Finding the pressure that gives ZrAg (P4/nmm) the wanted basal-plane product of resistivity and mean free path

This part looks for the pressure that gives ZrAg (P4/nmm) a basal-plane product of resistivity and mean free path of 11.301 ×10⁻¹⁶ Ω m², within 0.040 ×10⁻¹⁶ Ω m². All runs use r2SCAN in the unnamed plane-wave code. The settings we can compute are limited to 0, 3, 6, 9 and 12 GPa.

At 3 GPa, the first run gives 11.847 ×10⁻¹⁶ Ω m². The result is too high, and with just one run the direction is unclear. We therefore try 0 GPa, which gives 12.219 ×10⁻¹⁶ Ω m². Drawing a straight line through the last two results puts the target at about 7.4 GPa. We run at 6 GPa, the closest setting available, and get 11.646 ×10⁻¹⁶ Ω m².

A linear estimate based on the last two runs gives about 9.6 GPa. The closest available choice is 9 GPa, which yields 11.507 ×10⁻¹⁶ Ω m². From a straight line through the two latest points, the target should lie near 13.4 GPa. At 12 GPa, the nearest available setting, we get 11.323 ×10⁻¹⁶ Ω m². That falls within the tolerance, which finishes the search after five runs.